This brief searches 14 crystals that contain indium for one whose band gap is 1.812 eV, to within 0.090 eV. Each candidate is calculated in turn with G0W0@PBEsol, using VASP 6.6.1. All geometries had been relaxed with PBE prior to the calculations reported here. Already available for all candidates is the mean atomic mass, shown in the table.

| candidate | structure | mean atomic mass (u) |
|---|---|---|
| AlInO3 | P6_3/mmc | 37.96 |
| ScInN2 | Cm | 46.95 |
| InAlN2 | P3m1 | 42.45 |
| YScAlInN4 | P2/m | 41.46 |
| YScInN3 | I4mm | 48.45 |
| GaInP2 | P-4m2 | 61.62 |
| Li7InO4 | C2/m | 18.95 |
| InP | wurtzite | 72.90 |
| GaIn3O6 | R3 | 51.02 |
| Al2GaInN4 | P-42m | 36.82 |
| Li2GaInO4 | P-3m1 | 32.80 |
| InAgSi2O6 | I-42m | 37.49 |
| Sc3InN4 | P-43m | 38.21 |
| InCuO2 | P6_3/mmc | 52.59 |

Earlier results indicate that, for crystals that contain indium, the band gap is mostly smaller where the mean atomic mass is higher. The choice of candidates follows this pattern. For Sc3InN4, the first candidate, the calculated band gap is 2.938 eV. The result lies above the target. The next candidate therefore has a higher mean atomic mass: InCuO2, at 52.59 u, which gives 1.263 eV. Next comes YScInN3, whose mean atomic mass of 48.45 u is closest to the linear estimate of 47.88 u. Its result is 1.502 eV. A linear estimate from the last two results places the target near a mean atomic mass of 43.08 u. The closest remaining candidate is InAlN2 (42.45 u), which yields 1.775 eV. With this result, the search has found its crystal after four runs.